Which of the 15 films with (0001) faces has a surface energy within 0.08 J/m² of 0.99 J/m²? I calculated the candidates in turn with PET-OMAD-S, using UPET. From earlier calculations, the mean nearest-neighbour distance is already available for all candidates:

| candidate | crystal structure | film | mean nearest-neighbour distance (Å) |
|---|---|---|---|
| NaMo3Se3(0001) | P6_3/m | 11.3 Å | 2.640 |
| RbMo3Te3(0001) | P6_3/m | 4.6 Å | 2.766 |
| ZnSnO3(0001) | R-3 | 4.7 Å | 1.928 |
| Ge(0001) | P6_3/mmc | 12.4 Å | 2.877 |
| Cu(0001) | P6_3/mmc | 10.4 Å | 2.512 |
| K(0001) | hcp | 3.9 Å | 4.647 |
| MgNiO3(0001) | R-3 | 9.0 Å | 1.887 |
| Ti(0001) | hcp | 4.6 Å | 2.686 |
| VSi2(0001) | P6_222 | 4.2 Å | 2.418 |
| Mg3Au(0001) | P6_3/mmc | 8.6 Å | 2.748 |
| TaSi2(0001) | P6_422 | 11.0 Å | 2.554 |
| YOF(0001) | R-3m | 18.8 Å | 2.294 |
| WPb2(0001) | P6_222 | 7.6 Å | 2.898 |
| BaPb3(0001) | R-3m | 22.9 Å | 3.339 |
| Al(0001) | P6_3/mmc | 16.5 Å | 2.833 |

Earlier results for films with (0001) faces show that those with a larger mean nearest-neighbour distance mostly have a lower surface energy, and this is used to guide the choice of candidates.

1. The first candidate is K(0001), with a calculated surface energy of 0.09 J/m².
2. Too low, so BaPb3(0001) was next, as its mean nearest-neighbour distance of 3.339 Å is smaller. The result was 0.31 J/m².
3. Since the result is below the target, I chose a crystal with a smaller mean nearest-neighbour distance, namely Ti(0001) (2.686 Å), which gave 1.77 J/m².
4. A linear estimate from the last two points places the target near a mean nearest-neighbour distance of 3.035 Å. The closest remaining candidate is WPb2(0001), at 2.898 Å, which yielded 0.63 J/m².
5. Draw a straight line through the last two points. It reaches the target at a mean nearest-neighbour distance of roughly 2.831 Å. Al(0001), at 2.833 Å, is the closest match left. It gives 0.97 J/m².

This crystal is therefore the one that was sought.